Runs with PBE+D3(BJ) in CP2K 2026.2 were made to find the biaxial strain in the (0001) plane at which GaInN2 (R-3m) had a band gap of 0.656 eV, within 0.007 eV. Structural relaxation had been done earlier with PBEsol, and those structures were used as input. Runs were possible only at the following settings: -3, -2, -1 and 0 %.

The search began at −1 %, which gave 0.602 eV. The result was too low. With only one point, the direction was unknown, so −2 % was tried next, and it gave 0.635 eV.

From the last two runs, a linear estimate placed the target near −2.6 %. The nearest available setting, −3 %, gave 0.660 eV. This met the tolerance, and no further runs were needed. In total, three runs were made.